### SiGeSn2 (R3m): matching a target volume per atom by varying the strain along [11-20] under uniaxial stress

The question was at which strain along [11-20] under uniaxial stress the volume per atom of SiGeSn2 (R3m) reached 29.28 Å³, within 0.02 Å³. We answered it with PBE calculations in GPAW. We could run the calculations at -1.2, 0, +1.2 and +2.4 % and at no other settings.

The first run was at 0 %. It gave 28.99 Å³. We had a value that was too low. The physics was clear: stretching a crystal usually gives it more volume. So +2.4 % came next. Its result was 29.28 Å³. The result was close enough to the target of 29.28 Å³. The search ended after two runs.